The volume per atom of Sn (I4_1/amd) depends on the pressure, and MACE-MPA-0 runs in MACE are used to find where it reaches 28.451 Å³, within 0.080 Å³. Calculations can be performed at 0, 1, 2 and 3 GPa only.

At 2 GPa, the first run yields 27.317 Å³.

The result is too low, and because pressure lowers the volume per atom, the search moves to 1 GPa. This run gives 27.844 Å³.

A straight line through the last two runs reaches the target at about -0.2 GPa. The nearest available setting is 0 GPa, which gives 28.437 Å³.

The target of 28.451 Å³ is met within the tolerance after three runs.